In this exercise we ask at which biaxial strain in the (11-20) plane the density of Sn (P6_3/mmc) reaches 5.43 g/cm³, within 0.01 g/cm³. We answer it with PET-OMat-S calculations in UPET 0.3.1. Only the settings -3, -2, -1 and 0 % are open to us, so we work with these.

Our first try is at 0 %, and it comes out at 5.36 g/cm³. The current value is too low, and stretching a crystal usually lowers its density. Both together point to −2 % as the next setting. Running it gives 5.49 g/cm³. The last two runs define a straight line that meets the target at around −1.1 %. At −1 %, the closest setting, we get 5.43 g/cm³. That is within the tolerance of the target, so no further runs are needed.